To find which of 11 crystals that contain lead reaches a maximum zone-centre phonon frequency without LO shift of 231.1 cm⁻¹ within 20.0 cm⁻¹, we ran r2SCAN calculations in VASP, one candidate at a time. The volume per atom of each candidate was already known from earlier calculations and is listed below.

```
candidate                  volume per atom (Å³)
PbSnS2 (R-3m)                              25.6
NbPbAsO6 (P312)                            13.7
Ca6PbBiN2 (Fm-3m)                          23.5
HgPbSe2 (P3m1)                             34.3
Hg3PbTe4 (P-43m)                           38.7
Pb3SbN (Pm-3m)                             26.2
PbTe (P6_3/mmc)                            43.1
MgPb2Se2S (P-3m1)                          25.5
MoPbO3 (cubic perovskite)                  12.8
PbF2 (fluorite)                            17.3
Ir3Pb (Cu3Au type)                         16.3
```

Earlier results had shown that, for crystals that contain lead, the volume per atom and maximum zone-centre phonon frequency without LO shift mostly move in opposite directions, a larger volume per atom going with a lower maximum zone-centre phonon frequency without LO shift. This informed the choice. First calculated was HgPbSe2, with a maximum zone-centre phonon frequency without LO shift of 167.4 cm⁻¹. This was too low, so a crystal with a smaller volume per atom came next: Pb3SbN, whose volume per atom is 26.2 Å³. It gave 74.3 cm⁻¹. The result for Pb3SbN moved away from the target, against the rule of thumb, so the volume per atom was not all that counted. The search went on. Since the result was too low, we chose PbF2, with a smaller volume per atom (17.3 Å³). Its result was 249.5 cm⁻¹. So this was the crystal in question, found after three runs.